# Identifying a crystal with the required estimated Vickers hardness from among crystals that contain antimony

This memo sets out a search among 14 crystals that contain antimony for an estimated Vickers hardness of 3.10 GPa within 0.10 GPa, calculating one candidate at a time with PET-MAD-S 1.6 in UPET.

Previous calculations provide the formation energy for each candidate, as follows.

```
candidate,formation energy (eV/atom)
In5SbP4 (Imm2),-0.32
AlGa7Sb4As4 (Pm),-0.33
Al3InSb2As2 (Pmm2),-0.36
GaIn5Sb6 (P3m1),-0.22
Ga2In2SbAs2P (Pm),-0.33
Al5In2Sb4AsP2 (Cm),-0.35
Al3In3Sb4P2 (P3m1),-0.29
Ga6SbAs5 (P31m),-0.39
Ga3SbAs2 (I-4m2),-0.35
GaIn2SbAs2 (I-4m2),-0.30
Al6Sb2AsP3 (Pm),-0.50
In8Sb3As5 (Pm),-0.30
Al2Ga3Sb2As3 (Imm2),-0.39
Ga4SbAs2P (P3m1),-0.36
```

Past results for crystals that contain antimony suggest that a higher formation energy mostly means a lower estimated Vickers hardness, and this is used to guide the search.

The first candidate is Al3In3Sb4P2, with an estimated Vickers hardness of 3.86 GPa. Since the value is too high, the search moves to a higher formation energy and takes GaIn5Sb6 (-0.22 eV/atom), which yields 3.15 GPa. That matches the target of 3.10 GPa, so this is the crystal being looked for.